Searching crystals of space group Cmcm for a target band gap

This search covers 13 crystals of space group Cmcm. The goal is a band gap of 1.62 eV, within 0.09 eV. Each candidate is calculated in turn with PBE+rVV10L in VASP. Before these calculations, all structures had been relaxed with PBEsol. For every candidate, the mean atomic mass is already available. The list follows.

```
candidate  mean atomic mass (u)
CsCu2Cl3                  61.06
CaSi                      34.08
ZrSi2                     49.13
CsCu2I3                  106.78
RbAuO2                    78.61
Cr2WB3                    53.38
TlAg2I3                  133.47
RbAg2I3                  113.65
CsAuO2                    90.47
MgZr2O5                   35.84
KAg2I3                   105.92
CsCu2Br3                  83.29
NaAuO2                    62.99
```

Earlier results for crystals of space group Cmcm show a trend. Those with a higher mean atomic mass mostly have a larger band gap. This trend guides the choice of candidates. For KAg2I3, the first candidate, the band gap is 2.05 eV. The result is above the target. The next candidate should have a lower mean atomic mass. That is CsAuO2, at 90.47 u, which gives 1.64 eV. This crystal is the one that was searched for.